## Finding the biaxial strain in the (001) plane that gives TiAl2 (Cmmm) the volume per atom we want

Suppose we want the volume per atom of TiAl2 (Cmmm) to be 15.79 Å³, give or take 0.03 Å³. What biaxial strain in the (001) plane is needed? Calculations with PET-OMat-S, using UPET, will tell us. You cannot pick any setting you like, though. A run can be carried out at -1.5, -0.75, 0, +0.75 and +1.5 % only.

We begin at -1.5 %, which gives 15.62 Å³.

At the moment the value is too low. It helps to recall that stretching a crystal usually gives it more volume. Following this, we choose -0.75 %, and the result is 15.78 Å³.

This is near enough to 15.79 Å³, so we stop after two runs.